Among 8 crystals of space group P-3m1 that contain ruthenium, a crystal is sought whose linear thermal expansion coefficient at 300 K is 8.7 ×10⁻⁶/K ± 0.1 ×10⁻⁶/K. Candidates are calculated one by one with PET-OMAD-S in UPET 0.3.1.

The table lists the bulk modulus of each candidate as obtained in earlier calculations.

```
candidate,bulk modulus (GPa)
Ti3Ru2Os,215
RhRu,309
Al3NiRu2,192
IrRu,348
Ti3RuOs2,224
Ga3NiRu2,196
Al3Rh2Ru,195
Al3RhRu2,200
```

Among crystals of space group P-3m1 that contain ruthenium, a higher bulk modulus has in earlier results mostly gone with a smaller linear thermal expansion coefficient at 300 K. The choice of candidates follows this rule.

1. The first run, on Al3RhRu2, yields 8.5 ×10⁻⁶/K.
2. The result falls short of the target. The next candidate has a lower bulk modulus: Al3NiRu2 (192 GPa), giving 8.8 ×10⁻⁶/K.

This is the crystal sought. The search is complete after two runs.